We look for the strain along [100] under uniaxial stress at which Ge2TeS (Cm) has a minimum direct gap of 0.71 eV, within 0.01 eV, and run PBE calculations in FLEUR to find it. Runs exist only at the following settings: -2.4, -1.2, 0, +1.2 and +2.4 %.

Starting at 0 %, the calculation gives 0.73 eV. The value lies above the target. A single run cannot tell the direction, so we try +1.2 % next and obtain 0.76 eV. Drawing a straight line through the last two results, we expect the target at about -0.8 %. The run at -1.2 %, the nearest option, yields 0.71 eV. This value falls within the tolerance of the target, so the search ends here after three runs.